### Finding the biaxial strain in the (110) plane that gives HfTi2Si2 (I4/mmm) a desired mean nearest-neighbour distance

For HfTi2Si2 (I4/mmm), the biaxial strain in the (110) plane is sought at which its mean nearest-neighbour distance comes to 2.5399 Å, within 0.0030 Å, by means of PBE calculations performed with VASP. Calculations are available only at -2.4, -1.2, 0, +1.2 and +2.4 %, so the answer can be given only in terms of these settings.

The first run, at −1.2 %, gives 2.5052 Å. It is established that stretching a crystal usually moves its atoms apart. As the value found up to this point is too low, the search continued at +1.2 %, where the calculation gave 2.5387 Å. No further calculation is required, as this result already lies within the tolerance.